### Share of Te replaced by Se needed for a target volume per atom in PbTe (rock salt)

Search over share of Te replaced by Se for PbTe (rock salt). Goal: volume per atom = 34.4 Å³ within 0.3 Å³. Runs: PBE, VASP 6.6.1. Runs are available only at 0, 25, 50, 75 and 100 %.

Run 1, at 75 %: 31.5 Å³.

Too low. One run does not show the direction, so a second run at 25 %: 34.2 Å³.

This is within the tolerance around the target of 34.4 Å³, so the search ends here after two runs.